The task is to find the strain along [0001] under uniaxial stress at which ThAl2 (P6/mmm) has a minimum optical phonon frequency of 134.88 cm⁻¹, to within 1.00 cm⁻¹. The calculations use r2SCAN in the unnamed plane-wave code. Only the following settings are available for runs: -1.2, 0, +1.2 and +2.4 %.

A first calculation at 0 % yields 147.05 cm⁻¹. The value is above the target. With only one run we do not yet know the direction, so we try +2.4 % and obtain 134.53 cm⁻¹. We have reached the target of 134.88 cm⁻¹ within the tolerance, which ends the search. Between the runs, interpolation puts the exact target of 134.88 cm⁻¹ at about +2.33 %.